At which share of Zn replaced by Mg does Zn3Al2Si3N8 (Pm) reach a formation energy of −0.98 eV/atom, within 0.02 eV/atom? Runs with SevenNet-l3i5 in SevenNet answer this. The available settings are 0, 33.3, 66.7 and 100 %, and no others can be run.

At 66.7 % the result is −1.03 eV/atom. Too low, and the direction is not yet known. Second run at 33.3 %: −0.95 eV/atom. 33.3 % and 66.7 % are adjacent settings whose results enclose −0.98 eV/atom. Neither is within tolerance, so the search stops without a match. 33.3 % is nearer, at −0.95 eV/atom. By linear interpolation the target would be reached at about 46 %.